The goal is an elastic constant C11 of 69.5 GPa, within 10.0 GPa, among 16 crystals of space group P4/mmm. The candidates are calculated one by one with MACE-MPA-0 in MACE. The table below collects the mean nearest-neighbour distance for every candidate, taken from earlier calculations.

| candidate | mean nearest-neighbour distance (Å) |
|---|---|
| NbRu2PbO6 | 2.093 |
| Co6PtRuC2 | 2.027 |
| HfTiCN | 2.225 |
| TiAl2Ag | 2.788 |
| CsNaNb2O6 | 2.211 |
| Fe2CoRu | 2.498 |
| Ti2CoCu | 2.605 |
| TaWSi2Ge2 | 2.656 |
| Ba2TaSbO6 | 2.244 |
| Al6Co5Rh | 2.484 |
| Al2Rh | 2.544 |
| Sc2PI3 | 2.837 |
| KMg4As2P | 2.766 |
| Mg2CdSnS4 | 2.672 |
| CoRuSi4 | 2.354 |
| Co3NiRu4 | 2.537 |

For crystals of space group P4/mmm, earlier results suggest that the mean nearest-neighbour distance and the elastic constant C11 mostly move in opposite directions, so those with a larger mean nearest-neighbour distance tend to have a lower elastic constant C11. This guides the choice.

1. For Al2Rh, the first candidate, the calculation yields 257.1 GPa.
2. Because the result is too high, we choose Sc2PI3 next, whose mean nearest-neighbour distance of 2.837 Å is larger. Its value is 77.8 GPa.

This is the crystal we were looking for, so the search ends here, after two runs.